We look for a crystal among 9 crystals of space group P3m1 with a maximum zone-centre phonon frequency without LO shift of 900.82 cm⁻¹. A deviation of up to 4.00 cm⁻¹ is accepted. Each candidate is calculated separately with UPET at the PET-MAD-S 1.6+D3(BJ) level.

The table below gives the known mean atomic mass of each candidate.

| candidate | mean atomic mass (u) |
|---|---|
| Ga3InSe4 | 79.98 |
| Zr2HfSe3S3 | 77.11 |
| SiSnC2 | 42.70 |
| HgPbS2 | 117.98 |
| Ga3InS4 | 56.53 |
| Ga3InTe4 | 104.30 |
| Al3Sb2As | 66.56 |
| Al3Ga5Te8 | 90.65 |
| ZrHfTi2S8 | 51.83 |

Among crystals of space group P3m1, a higher mean atomic mass mostly goes with a lower maximum zone-centre phonon frequency without LO shift. This comes from earlier results. It helps us pick the next candidate.

For HgPbS2, the first candidate, we get 266.58 cm⁻¹. Since the value is too low, we look for a lower mean atomic mass. SiSnC2 has 42.70 u. It gives 902.52 cm⁻¹. The result is close enough to the target. So this crystal is the one we wanted.